Pressure as a means of setting the minimum direct gap of SnS2 (CdI2 type)

This section determines the pressure at which SnS2 (CdI2 type) attains a minimum direct gap of 1.489 eV, within 0.002 eV, using PBE+D3(BJ) calculations carried out in Quantum ESPRESSO. Calculations are available at 0, 1.5, 3, 4.5 and 6 GPa and at no other settings.

The search opens with a run at 0 GPa, which gives 1.674 eV. Too high a value from the first run, made at the end of the available range, leaves only one direction open. The next run therefore uses 1.5 GPa and gives 1.561 eV. The linear estimate from the last two runs is about 2.5 GPa, and the nearest available setting, 3 GPa, yields 1.511 eV. The last step went in the right direction but not far enough, so the next run goes further, to 4.5 GPa. It gives 1.489 eV. Here the result agrees with the target of 1.489 eV to within the tolerance, and the search closes after four runs.